Calculations with r2SCAN in GPAW 26.7.0 are used to identify which of 10 crystals of two elements reaches a mean nearest-neighbour distance of 2.7393 Å, within 0.0200 Å, by taking the candidates one at a time. We already have the mean atomic mass for all candidates, and it is listed below.

| candidate | mean atomic mass (u) |
|---|---|
| InBr3 (R-3c) | 88.6 |
| Al2Ni (antifluorite) | 37.6 |
| Li3P (P6_3/mmc) | 12.9 |
| KBi2 (cubic Laves) | 152.4 |
| NbRu (P4/mmm) | 97.0 |
| AlCu (P2/m) | 45.3 |
| Ta2O5 (I4/mmm) | 63.1 |
| AlMo3 (Pm-3n) | 78.7 |
| CaPd (CsCl type) | 73.2 |
| Sb3As (R-3m) | 110.1 |

The choice of candidates is guided by what earlier results show for crystals of two elements, namely that those with a higher mean atomic mass mostly have a larger mean nearest-neighbour distance.

Taking Al2Ni first, we obtain 2.4440 Å. Since the value lies below the target, we turn to a crystal with a higher mean atomic mass, namely Ta2O5 with 63.1 u, and obtain 1.9066 Å. Contrary to the rule of thumb, Ta2O5 takes us further from the target. The mean atomic mass evidently does not decide everything, and we carry on. Being below the target, the result points toward a higher mean atomic mass, so we calculate Sb3As (110.1 u) and find 2.7282 Å. This is within the tolerance around the target of 2.7393 Å, so the crystal sought has been found.